### Finding a crystal among crystals that contain antimony that has the wanted effective hole mass

This entry follows a search through 12 crystals that contain antimony for an effective hole mass of 0.32 mₑ, within 0.05 mₑ. Each candidate is calculated in turn with r2SCAN, using VASP. The structures used here come from an earlier relaxation with PBE+D3(BJ).

Earlier calculations give the band gap of each candidate, listed below.

```
candidate	band gap (eV)
Sb4Se3S3 (Pmn2_1)	1.1
InSbSe3 (R3m)	0.5
Bi2Sb2TeSe2S3 (Cm)	0.6
BiSb3Te2Se4 (Pm)	0.4
Sb2SeSI2 (P2_1/m)	1.6
Sb2AsPO8 (Pm)	3.4
Bi2Sb2Te3S3 (Cm)	0.4
Sb4Se5S (Pmn2_1)	1.0
ScSbSe3 (R3m)	0.9
AlSbTeSe2 (R3m)	0.4
BiSbTe3 (P2/m)	0.3
Sb4Te3S3 (Cm)	0.4
```

In earlier results for crystals that contain antimony, the ones with a larger band gap have mostly had a larger effective hole mass too. We use this to pick the next candidate.

The search begins with Sb2AsPO8, at 0.77 mₑ. The result is above the target, so the next candidate should have a smaller band gap. Sb2SeSI2, with 1.6 eV, comes out at 1.28 mₑ. Sb2SeSI2 didn't behave as the rule of thumb suggests, and the result drifted from the target. Other factors besides the band gap matter here, and we keep going. Since that is too high, we pick BiSbTe3, whose band gap is smaller at 0.3 eV. Its result is 0.06 mₑ. A straight line through the last two results puts the target at a band gap of about 0.6 eV. Of the crystals left, Bi2Sb2TeSe2S3 comes nearest (0.6 eV) and gives 0.28 mₑ. This is the crystal the search was after, found after four runs.